At which biaxial strain in the (001) plane does the volume per atom of HfTi3C2N2 (Pmmm) come to 10.618 Å³, within 0.010 Å³? This was determined from MACE-MPA-0 calculations performed in MACE. Runs are available at -1, -0.5, 0, +0.5 and +1 % and at no other settings.

We began at 0 %, which yielded 10.464 Å³.

The value obtained so far was too low. Since stretching a crystal usually gives it more volume, the next run used +0.5 %, which gave 10.539 Å³.

From a linear estimate through the last two runs, the target should be reached at roughly +1.03 %. At +1 %, the closest accessible setting, the value was 10.615 Å³.

With this value inside the tolerance, the search was concluded.